For Hf2NbVC4 (Pmmm), I searched for the biaxial strain in the (001) plane that brings the volume per atom to 10.988 Å³ ± 0.020 Å³. All runs used PBEsol in GPAW 26.7.0. My runs are restricted to a fixed set of settings, namely -3, -2, -1 and 0 %.

At -3 %, the first result was 10.675 Å³. So far the result is too low. It is known that stretching a crystal usually gives it more volume. On that basis I continued with -2 %, which gave 10.828 Å³. The linear estimate from the two latest runs is -1.0 %. Taking the nearest setting, -1 %, I obtained 10.985 Å³. The result lies within the tolerance of the target, so no further runs are needed.